Selecting among crystals that contain lead by their band gap

Our target is a band gap of 3.64 eV, within 0.10 eV, among 16 crystals that contain lead. Candidates are calculated one at a time with LDA in GPAW 26.7.0. All structures were taken from an earlier relaxation with PBEsol.

For guidance we list the known mean atomic mass of each candidate:

```
candidate         structure  mean atomic mass (u)
GePb5C4                P3m1                115.67
PbSO3                  Pnma                 57.45
RhPb2                I4/mcm                172.44
Pb2Se3S                Fmm2                113.90
Si2GePbO8              C2/m                 38.67
Si3Ge4Pb               P3m1                 72.75
Ba2ZrHf2TiPb2O12       Fmmm                 68.86
Pb4Te2SeS              P2/m                149.38
Ti2SnPb3O9           P4/mmm                 65.34
Ba2ZrPbO6              I4/m                 66.91
Y2MnCoPb2             P-4m2                117.68
Sr2HfPbO6              Pmm2                 65.69
MgPb2Se3              P-3m1                112.60
SnPb2Te2Se            P-3m1                144.55
NbSnPb2O6              I4mm                 72.20
ZrTi2Pb3O9             P4mm                 63.50
```

We are guided by earlier results for crystals that contain lead, in which a higher mean atomic mass mostly came with a smaller band gap.

First in line is RhPb2. Its band gap is 0.00 eV. Being below the target, this calls for a candidate with a lower mean atomic mass. PbSO3, at 57.45 u, gives 3.66 eV. This is close enough to 3.64 eV to satisfy the tolerance, and we take this crystal as the result.